# Target elastic constant C13 in crystals of space group I4/mmm: candidate search

The question is which of 12 crystals of space group I4/mmm reaches an elastic constant C13 of 144.8 GPa within 7.0 GPa. Calculations with SevenNet-0 in SevenNet 0.13.0 address one candidate at a time.

Previously calculated formation energies of the candidates are as follows.

| candidate | formation energy (eV/atom) |
|---|---|
| Ba4CdO5 | −2.22 |
| Ca3Ru2O7 | −1.93 |
| Hf4CN2 | −1.36 |
| Sr4Bi2O | −1.49 |
| Sr4Sb2O | −1.59 |
| Ni5Au3 | 0.14 |
| Ta2Mo3 | −0.25 |
| MnNi4Ge3 | −0.12 |
| Sc2SeO2 | −2.92 |
| K2MgH4 | −0.30 |
| NbMo2 | −0.15 |
| CaZn2O3 | −1.84 |

Among crystals of space group I4/mmm, a higher formation energy mostly goes with a higher elastic constant C13, according to earlier results. The search uses this. K2MgH4 is calculated first: 18.8 GPa. Below target. MnNi4Ge3, whose formation energy is higher at −0.12 eV/atom, gives 142.3 GPa. This crystal satisfies the search for 144.8 GPa. Total: two runs.